Finding the strain along [0001] under uniaxial stress that gives Li2SnN2 (P-3m1) a chosen volume per atom

Let me now determine at which strain along [0001] under uniaxial stress the volume per atom of Li2SnN2 (P-3m1) equals 10.30 Å³ to within 0.01 Å³. I calculate it with TPSS, running VASP. The runs I have available cover 0, +0.5, +1 and +1.5 % and nothing in between.

Starting at 0 %, I find 10.19 Å³. The value so far is too low. Since stretching a crystal usually gives it more volume, I move to +1 %, which gives 10.26 Å³. From a straight line through the two latest points I estimate about +1.57 %. So I run at +1.5 %, the nearest setting available, and find 10.30 Å³. That meets the target 10.30 Å³ within the tolerance, and I stop.